Which biaxial strain in the (0001) plane brings the volume per atom of Ti3Co3SiGe2 (P-6) to 13.361 Å³, within 0.020 Å³? The answer is sought with PET-MAD-S 1.6 in UPET 0.3.1. Calculations are available only at the following settings: -1, 0, +1 and +2 %.

At -1 %, the result is 13.125 Å³.

The value so far is too low. Since stretching a crystal usually gives it more volume, the next run moves to 0 %, which gives 13.256 Å³.

Drawing a straight line through the last two results puts the target near +0.8 %. At the nearest setting, +1 %, the result is 13.375 Å³.

This lies within the tolerance of the target, so the search ends after three runs.